**Screening crystals that contain oxygen by band gap**

We calculate the band gap of 10 crystals that contain oxygen one by one with TPSS in VASP until one reaches 3.619 eV within 0.200 eV. Before these calculations, the crystal structures are relaxed with r2SCAN.

We start from the known mean atomic mass of the candidates, listed below.

```
candidate  structure  mean atomic mass (u)
Hf2GeO6        P-3m1                  58.4
LaAl2BiO6     P4/mmm                  49.8
WMoS3O          Amm2                  65.3
AlBO3           R-3c                  17.2
HfTiO           P2/c                  80.8
Ba2HfNbO6     P4/mmm                  64.2
SrNbTlWO6      F-43m                  66.5
Y3ScO6        Cmc2_1                  40.8
Li2ZrSeO6         R3                  28.0
LaYO3           C2/m                  55.2
```

Earlier results for crystals that contain oxygen show that those with a higher mean atomic mass mostly have a smaller band gap. This guides the choice of candidates.

We begin with WMoS3O, which gives 0.000 eV. The value falls short of the target, so we move to Li2ZrSeO6, whose mean atomic mass of 28.0 u is lower. It gives 2.474 eV. The result is too low. A lower mean atomic mass points to AlBO3, with 17.2 u, and the calculation gives 6.072 eV. None of the untried candidates has a mean atomic mass between 17.2 u and 28.0 u, the range in which the results so far and the search rule place the wanted crystal. The search therefore ends after three runs without finding it. The closest value belongs to Li2ZrSeO6, at 2.474 eV.